The 9 molybdenum-doped crystals are searched for a maximum gap near the Fermi level of 0.921 eV, within 0.030 eV, by calculating one candidate at a time with r2SCAN+rVV10 in the unnamed plane-wave code. The table lists the distance to the site's neighbours of each candidate, as obtained in earlier calculations.

```
candidate   crystal structure                      defect  mean distance to neighbours (Å)
ZnSnP2                  I-42d  Mo-doped, cell of 40 atoms                           2.3707
Cu2ZnSnSe4                I-4  Mo-doped, cell of 32 atoms                           2.4503
ZnO                  wurtzite  Mo-doped, cell of 36 atoms                           1.9651
ZrS2                CdI2 type  Mo-doped, cell of 27 atoms                           2.4827
Sb2S3                    Pnma  Mo-doped, cell of 40 atoms                           2.4839
CdSe                 wurtzite  Mo-doped, cell of 36 atoms                           2.4818
CdSiP2                  I-42d  Mo-doped, cell of 40 atoms                           2.3599
KLi4NbO5                  P-1  Mo-doped, cell of 44 atoms                           1.9362
SiC                    P6_3mc  Mo-doped, cell of 48 atoms                           2.0258
```

Earlier results for molybdenum-doped crystals show that a larger distance to the site's neighbours mostly goes with a smaller maximum gap near the Fermi level. This guides the choice among the candidates. Mo-doped Cu2ZnSnSe4 comes first and gives 0.312 eV. The result is too low, so Mo-doped CdSiP2 follows, with a smaller distance to the site's neighbours of 2.3599 Å. It yields 0.771 eV. Too low, hence a smaller distance to the site's neighbours. Mo-doped SiC, at 2.0258 Å, gives 0.932 eV. This crystal meets the target 0.921 eV within the tolerance and ends the search after three runs.